The task is to pick out, among 12 crystals of four elements, one with a formation energy of -1.26 eV/atom, within 0.10 eV/atom. Each candidate is calculated in turn with PBE in CP2K 2026.2. Earlier calculations already provide the volume per atom of each candidate, listed in the table below.

```
candidate	volume per atom (Å³)
Zr2Hf4CS5 (Cm)	16.88
KSn2BiO6 (Amm2)	14.53
InCuPCl (P-6m2)	24.23
Al8Sb4As3P (I-4m2)	26.48
Sr2NbGaO6 (Fm-3m)	12.82
PdIr3Si3Ge (Pm)	15.04
AlGa5PN5 (Cm)	13.00
Ba2TiSnO6 (P4mm)	14.33
ZrVMoSi6 (P2)	14.33
Zr2HfTiO8 (P-42m)	11.05
LiCuIBr (R3m)	27.41
BaSr2Zr3O9 (P4/mmm)	14.90
```

For crystals of four elements, previous calculations show that those with a larger volume per atom usually also have a higher formation energy, and the search makes use of this trend.

For Zr2HfTiO8, the first crystal tried, the result is -3.35 eV/atom.

The value lies below the target. A larger volume per atom is needed, and InCuPCl, with 24.23 Å³, gives 0.05 eV/atom.

That is too high, so the next candidate should have a smaller volume per atom: Zr2Hf4CS5, with 16.88 Å³. It gives -1.36 eV/atom.

The result sits close enough to the target to settle the matter, and the search ends with this crystal after three runs.